## The strain along [001] under uniaxial stress at which TaNbO5 (Pmn2_1) attains a given mean nearest-neighbour distance

To determine the strain along [001] under uniaxial stress at which TaNbO5 (Pmn2_1) attains a mean nearest-neighbour distance of 1.8655 Å, within 0.0010 Å, a series of PET-MAD-S 1.6 calculations was carried out in UPET 0.3.1. Only the settings -3, -1.5, 0, +1.5 and +3 % can be examined, as the runs are restricted to these values.

The search begins at +3 %, where the value is 1.8852 Å. Because stretching a crystal usually moves its atoms apart, a result that is too high points to the side of the range where 0 % lies, and the run at that setting gave 1.8737 Å. The straight line connecting the two latest results crosses the target at about -2.1 %, and the nearest available choice, -1.5 %, gives 1.8686 Å. A straight line through the last two results reaches the target at about -2.4 %. The nearest available setting is -3 %, which gives 1.8637 Å. Between -3 % and -1.5 %, two adjacent settings among those available, the result passes through the target of 1.8655 Å without either one falling within the tolerance. Of these, -3 % is closer, at 1.8637 Å, and linear interpolation suggests the target would be met at about -2.4 %.